We searched for the biaxial strain in the (001) plane that brought the effective electron mass of Zr3HfO8 (P-4m2) to 0.84 mₑ, to within 0.01 mₑ, using PBEsol calculations in VASP 6.6.1. Only a fixed set of settings was available for the simulations: -2, -1, 0, +1 and +2 %.

At 0 %, the starting point, the result was 0.81 mₑ.

The value was below the target, but one run gave no direction, so the next was made at +1 %, giving 0.79 mₑ.

The change was in the wrong direction, so -1 % was tried next and gave 0.84 mₑ.

This result fell within the tolerance, so no further runs were needed. In all, the search took three runs.